Our task is to find, among 10 crystals that contain tin, a crystal with a mean nearest-neighbour distance of 2.7186 Å, within 0.0200 Å. Each candidate gets its own PET-MAD-S 1.6 calculation in UPET 0.3.1.

The table gives the mean atomic mass of each candidate, which we know from the start:

| candidate | mean atomic mass (u) |
|---|---|
| SnPb2C3 (Imm2) | 94.9 |
| CaCu2Sn2 (C2/m) | 80.9 |
| Ba3Nb2SnO9 (P-3m1) | 57.4 |
| PdSn2Pb2 (P2/c) | 151.6 |
| Si8Ge6Sn3Pb3 (Pm) | 81.9 |
| SnBiF (P-6m2) | 115.6 |
| LiCu3Sn2 (P-3m1) | 72.5 |
| CuSn2 (Cmmm) | 100.3 |
| Si2GeSn (Pmm2) | 61.9 |
| Cu3Au2PdSn6 (R3) | 116.9 |

For crystals that contain tin, earlier results tell us something useful: when the mean atomic mass is higher, the mean nearest-neighbour distance is mostly larger too. So we let the mean atomic mass steer the search. First up is Si8Ge6Sn3Pb3. It comes out at 2.5009 Å. The result is below the target, so we go for a higher mean atomic mass. With SnBiF, at 115.6 u, we get 2.8610 Å. We take a linear estimate through the last two results: a mean atomic mass of about 102.3 u. The best match left is CuSn2, at 100.3 u, which gives 2.7259 Å. So this is the crystal we are looking for, and we stop after three runs.